## Target Fermi velocity for PtSn (NiAs type): search over the strain along [11-20] under uniaxial stress

The aim is to find the strain along [11-20] under uniaxial stress at which PtSn (NiAs type) has a Fermi velocity of 9.49 ×10⁵ m/s, to within 0.01 ×10⁵ m/s. Calculations use PBE in VASP. Calculations can be done at -2, -1, 0, +1 and +2 % only.

A first calculation at 0 % yields 9.44 ×10⁵ m/s.

The value is below the target. To find the direction, we run at −1 % and get 9.49 ×10⁵ m/s. This is within the tolerance, so the search ends.